**Finding the biaxial strain in the (11-20) plane that gives MgO (wurtzite) a chosen minimum optical phonon frequency**

Let's find the biaxial strain in the (11-20) plane at which the minimum optical phonon frequency of MgO (wurtzite) hits 177.59 cm⁻¹, within 1.00 cm⁻¹. We use VASP 6.6.1 with PBEsol for each run. Keep in mind that runs are possible only at 0, +1, +2 and +3 %, and at no other setting.

We begin at +1 %, which gives 184.45 cm⁻¹.

The value is above the target, and one point doesn't show us the direction. A second run at +2 % gives 178.03 cm⁻¹.

That falls within the tolerance, so we are done.